## Finding the strain along [1-100] under uniaxial stress that gives WN (WC type) a target density

We look for the strain along [1-100] under uniaxial stress at which WN (WC type) has a density of 16.45 g/cm³, within 0.01 g/cm³, and run LDA calculations in SIESTA 5.4.2 to find it. The data set contains runs at -1.6, -0.8, 0, +0.8 and +1.6 % only.

At 0 %, the first calculation yields 16.51 g/cm³. So far the result is too high. Because stretching a crystal usually lowers its density, the next run uses +1.6 % and obtains 16.38 g/cm³. A straight line through the last two runs reaches the target at about +0.74 %. The nearest available setting is +0.8 %, which gives 16.45 g/cm³. The target, 16.45 g/cm³, is reached within the tolerance, and the search stops.